Selecting among crystals of space group P2_1/c by band gap

Calculations with r2SCAN in VASP 6.6.1 are used to find, among 9 crystals of space group P2_1/c, one whose band gap is 1.544 eV within 0.100 eV. Candidates are taken one at a time.

The following table lists the mean nearest-neighbour distance of the candidates, drawn from calculations carried out earlier.

```
candidate	mean nearest-neighbour distance (Å)
Pt5S4	2.3568
NaHSeO4	1.5549
ZnP2	2.2381
CaMgTe4	2.8685
RuAs4	2.4251
PbSe2O5	1.8003
RuP4	2.2098
HgP2	2.2975
CdP2	2.3064
```

Previous work on crystals of space group P2_1/c shows that a larger mean nearest-neighbour distance usually goes with a smaller band gap. Within crystals of space group P2_1/c, this serves as a guide when choosing which candidate to calculate.

The first calculation, for ZnP2, yields 0.983 eV. The value is too low. A crystal with a smaller mean nearest-neighbour distance is taken next, RuP4 (2.2098 Å), and gives 0.989 eV. That falls short, so the next candidate is PbSe2O5, with a smaller mean nearest-neighbour distance of 1.8003 Å. The calculation gives 3.591 eV. Summary of the unsuccessful search: according to the rule used and the results to date, the required mean nearest-neighbour distance lies between 1.8003 Å and 2.2098 Å. No candidate left untried falls in that range. Closest value: 0.989 eV, obtained for RuP4.